This search goes through 14 crystals of space group C2/m, calculating the maximum zone-centre phonon frequency without LO shift of each in turn with PET-OMat-S in UPET, until one reaches 179 cm⁻¹ within 20 cm⁻¹. The volume per atom of each candidate is known from earlier calculations, as listed below.

| candidate | volume per atom (Å³) |
|---|---|
| Zr2HfCrN4 | 11.259 |
| Al5Co2Ru3 | 12.855 |
| Pb7TeSe6 | 30.760 |
| SrScC4 | 14.615 |
| NaLiGa8 | 20.112 |
| Ge6Te2Se3S | 24.050 |
| Ge4C | 18.529 |
| AgMo7 | 15.954 |
| Fe3CoPt4 | 13.866 |
| NiCu7 | 11.626 |
| W4Mo3 | 16.010 |
| Zr5TiN6 | 11.773 |
| Li2TaMn3O8 | 11.421 |
| Sc4AlN5 | 10.971 |

Earlier results for crystals of space group C2/m show that those with a larger volume per atom mostly have a lower maximum zone-centre phonon frequency without LO shift. This guides the choice.

The first candidate is NiCu7, and its maximum zone-centre phonon frequency without LO shift comes out as 261 cm⁻¹.

That is too high, so a crystal with a larger volume per atom is next: Al5Co2Ru3, whose volume per atom is 12.855 Å³. It gives 367 cm⁻¹.

Contrary to the rule of thumb, Al5Co2Ru3 takes the result away from the target, showing that volume per atom is not the whole story. Searching continues. With the value too high, AgMo7 is tried next for its larger volume per atom of 15.954 Å³. Result: 270 cm⁻¹.

From the last two results, a straight line points to a volume per atom near 18.861 Å³. Running Ge4C, at 18.529 Å³, gives 619 cm⁻¹.

Against expectation, Ge4C lands further from the target. Clearly volume per atom alone does not decide, and the search continues. Since the result exceeds the target, Ge6Te2Se3S follows, with a larger volume per atom of 24.050 Å³, and yields 182 cm⁻¹.

With a result matching 179 cm⁻¹, this crystal is the one looked for. It took five runs.